W2SeS3 (single layer): vary share of W replaced by Nb until the density of states near the Fermi level is 0.407 states/eV per atom (tolerance 0.030 states/eV per atom). Calculated with GFN1-xTB using tblite 0.8.0. Runs are available only at 25, 50, 75 and 100 %.

Run 1, at 75 %: 0.751 states/eV per atom.
Too high. One run does not show the direction, so a second run at 25 %: 0.402 states/eV per atom.
At 25 %: 0.402 states/eV per atom. Meets 0.407 states/eV per atom. Search closed after two runs.
For reference: 0.407 states/eV per atom exactly at about 25.7 % (interpolated).